**Which of the crystals that contain germanium reaches the wanted formation energy?**

We calculate the formation energy of 13 crystals that contain germanium one by one with PBEsol in GPAW until one reaches -2.3848 eV/atom within 0.0400 eV/atom.

The candidates and their volumes per atom, known from earlier calculations, appear in the table.

```
candidate,volume per atom (Å³)
Lu2AgGe2 (P4/mbm),19.749
Si5Ge5Pb2 (Pm),24.181
Si3Ge7 (Imm2),22.028
MgTiAu2Ge2 (R3m),18.864
Ge4As2IBr (Cm),23.759
SiGe15 (P3m1),22.740
ScTaGe2O8 (I-4m2),11.278
Si11GeSn2C2 (Cm),18.728
Si3Ge6SnPb2 (Cm),25.502
Si4Ge5Sn3C4 (Cm),16.431
Be2SiGeP4 (I-4),16.976
NiIrGe2 (Pmn2_1),14.412
Ti2W2Si3Ge (Pmm2),14.638
```

Earlier results for crystals that contain germanium show that those with a larger volume per atom mostly have a higher formation energy, and this guides the choice. First we calculate Si11GeSn2C2 and obtain 0.3239 eV/atom. To bring the value down, we take NiIrGe2, a crystal with a smaller volume per atom of 14.412 Å³. The result is -0.3887 eV/atom. The result is too high, so we move to a crystal with a smaller volume per atom: ScTaGe2O8, with 11.278 Å³. It gives -2.4053 eV/atom. This crystal meets the criterion, and the search closes.